# Determination of the biaxial strain in the (001) plane that yields a target band gap in Ba2HfTiO6 (Amm2)

Calculations with PW91 in Quantum ESPRESSO 7.5 are used to find the biaxial strain in the (001) plane at which the band gap of Ba2HfTiO6 (Amm2) is 2.813 eV, within 0.005 eV. The crystal structures used here had previously been relaxed with PBEsol. Calculations can be carried out only at -2, -1, 0, +1 and +2 %.

Starting at 0 %, the calculation returns 2.845 eV. This exceeds the target. To establish which way the value changes, a second run is made at -2 %, with the result 2.885 eV. Linear estimation from the last two results places the target near +1.6 %. The closest setting available is +2 %, where the value is 2.788 eV. A straight line through the last two runs reaches the target at about +1.0 %. The nearest available setting, +1 %, gives 2.814 eV. Since this is within the tolerance, the search terminates here, having required four runs.